## Biaxial strain in the (100) plane needed to reach a target density in CsTlP2S6 (Imm2)

The task is to find the biaxial strain in the (100) plane at which CsTlP2S6 (Imm2) has a density of 3.697 g/cm³, to within 0.020 g/cm³. The calculations use PBEsol in VASP. For this question, results exist at -2.4, -1.2, 0, +1.2 and +2.4 % only.

At 0 %, the starting point, the result is 3.662 g/cm³.
Because stretching a crystal usually lowers its density, a result that is too low tells us which side to search on. The next run uses -1.2 % and gives 3.739 g/cm³.
The target of 3.697 g/cm³ lies between the results for -1.2 % and 0 %, which are neighbouring settings, but neither result is within the tolerance. The closer of the two is 0 %, at 3.662 g/cm³. A straight line between the two results reaches the target at about -0.5 %.